Finding the pressure at which TiH2 (fluorite) reaches a target change in volume per atom

Calculations with PBE in ABINIT were used to determine the pressure at which TiH2 (fluorite) attains a change in volume per atom of -3.5 %, within 0.2 %. Within this study, runs can be made at 1.5, 3, 4.5 and 6 GPa and at no other setting.

At 6 GPa, the initial calculation yields -3.9 %. 3 GPa was tried next, because the first run, made at the end of the range of settings, gave a value that was too low and left candidates on one side only. It gave -2.0 %. With the target bracketed by 3 GPa and 6 GPa, a run at the intermediate setting 4.5 GPa yields -3.0 %. No setting reached the target of -3.5 %. The neighbouring settings 4.5 GPa and 6 GPa bracket it, but neither result lies within the tolerance. The closest is 6 GPa, with -3.9 %, and linear interpolation between the two results places the target at about 5.3 GPa.